Data on In2AsP (Pm): minimum direct gap versus biaxial strain in the (100) plane

This section follows a search for the biaxial strain in the (100) plane that brings the minimum direct gap of In2AsP (Pm) to 0.849 eV, with a tolerance of 0.010 eV, based on HSE06 runs in VASP 6.6.1. Each structure entered these calculations after a prior relaxation with r2SCAN. Runs are available at 0, +0.5, +1 and +1.5 % and at no other settings, which means the setting in question can only be one of these.

A first calculation at +1.5 % yields 0.696 eV. With the first run placed at an extreme setting and its result too low, the remaining choices all lay on one side of it. The search therefore continued with +1 %, and the result there was 0.770 eV. A linear estimate from the last two results places the target near +0.47 %. The closest setting available is +0.5 %, where the value is 0.843 eV. This lies within the tolerance, so the search ends here after three runs.